Exercise: at which share of Eu replaced by Ba does the transverse speed of sound of EuO (rock salt) reach 2.616 km/s, within 0.010 km/s? We answer this with MACE-MPA-0 calculations in MACE 0.3.16. Consider only 0, 25, 50, 75 and 100 %, since runs at any other setting are not possible here.

Start with 100 %. The result is 2.424 km/s. At the outermost setting the value is too low. The remaining candidates all lie on one side, and the next is 75 %. This run gives 2.500 km/s. We proceed further, to 25 %, because the previous step fell short. It gives 2.615 km/s. The value 2.615 km/s at 25 % satisfies the condition. The search ends after three runs.